**Log: screening crystals of space group R3m that contain tellurium by formation energy**

Using PBE+D3(BJ) in Quantum ESPRESSO, I compute the formation energy of one candidate after another among 16 crystals of space group R3m that contain tellurium until one is at -0.20 eV/atom to within 0.01 eV/atom. Earlier calculations give the following mean nearest-neighbour distances for the candidates:

| candidate | mean nearest-neighbour distance (Å) |
|---|---|
| Al2TeSe | 2.5475 |
| Ga2TeSe | 2.5113 |
| In4TeSe2S | 2.6789 |
| Ga2TeSe2 | 2.6293 |
| Al4TeSe2S | 2.4717 |
| GaInTe2 | 2.6957 |
| AlTlTeSe | 2.6419 |
| BiSbTe3 | 3.0640 |
| In2TeSe | 2.7532 |
| Bi3SbTe6 | 3.0828 |
| Bi4Te3S3 | 2.9548 |
| GaBiTeSe2 | 2.7961 |
| AlGaTl2Te2Se2 | 2.6524 |
| BiSb3Te3Se3 | 2.9474 |
| Bi2TeSeS | 2.9461 |
| SbAsTe2Se | 2.8875 |

For crystals of space group R3m that contain tellurium, earlier results suggest that when the mean nearest-neighbour distance is larger, the formation energy is mostly higher as well. That guides my next pick.

Starting with BiSb3Te3Se3, I get a formation energy of -0.23 eV/atom.

That falls short, so I went to a larger mean nearest-neighbour distance with Bi4Te3S3 (2.9548 Å): -0.37 eV/atom.

The result for Bi4Te3S3 moved away from the target, against the rule of thumb, so the mean nearest-neighbour distance is not all that counts. To bring the value up I chose Bi3SbTe6, whose mean nearest-neighbour distance of 3.0828 Å is larger. Its result is -0.20 eV/atom.

Close enough to -0.20 eV/atom. This is the one.